Pressure required for a target entropy at 298 K in LaNbO4 (C2/c)

Calculations with PBEsol, carried out in VASP 6.6.1, were used to determine the pressure at which the entropy at 298 K of LaNbO4 (C2/c) equals 18.68 J/(K·mol of atoms) within 0.10 J/(K·mol of atoms). Results exist for the settings 0, 4, 8 and 12 GPa only. Intermediate settings were not computed.

At 8 GPa, the initial calculation yields 19.20 J/(K·mol of atoms). The value is higher than required. A second run, at 4 GPa, is needed to see which way it changes, and it gives 19.84 J/(K·mol of atoms). On a straight line through the last two results, the target lies at approximately 11.2 GPa. At 12 GPa, the closest available setting, the value is 18.67 J/(K·mol of atoms). With this result the target of 18.68 J/(K·mol of atoms) is met within the tolerance, and the search ends.